Finding the pressure that gives Au (fcc) a target mean nearest-neighbour distance

We want to find the pressure at which Au (fcc) has a mean nearest-neighbour distance of 2.8458 Å, to within 0.0020 Å, using PBEsol in VASP 6.6.1. Only the settings 0, 2, 4 and 8 GPa are available for runs, so the search is limited to these.

Starting from 0 GPa, the result is 2.8854 Å.

Our current value is too high. Physics points the way here: pressure usually brings the atoms closer together. Following that, we moved to 2 GPa and obtained 2.8748 Å.

Fitting a straight line through the two most recent results gives about 7.5 GPa, and the nearest setting, 8 GPa, yields 2.8464 Å.

That is close enough to the target of 2.8458 Å, and no further runs are needed.

Taken together, the calculations above make up the following sequence of runs.

```
pressure (GPa)  mean nearest-neighbour distance (Å)
0                                            2.8854
2                                            2.8748
8                                            2.8464
```